### Pressure required for a given volume per atom of Sr2InCu3O7 (Pmmm)

For Sr2InCu3O7 (Pmmm), the pressure is varied until the volume per atom equals 11.857 Å³ within 0.030 Å³. Each run uses PET-MAD-S 1.6 in UPET. For this search, runs are limited to 0, 2, 4 and 8 GPa.

Run 1 is made at 0 GPa. Result: 12.178 Å³. With the result too high, the search turns to the side indicated by physics: pressure lowers the volume per atom. Accordingly, 4 GPa is run next and returns 11.844 Å³. This meets the target of 11.857 Å³ within the tolerance, and the search is complete after two runs. Interpolation between the runs places an exact value of 11.857 Å³ at about 3.84 GPa.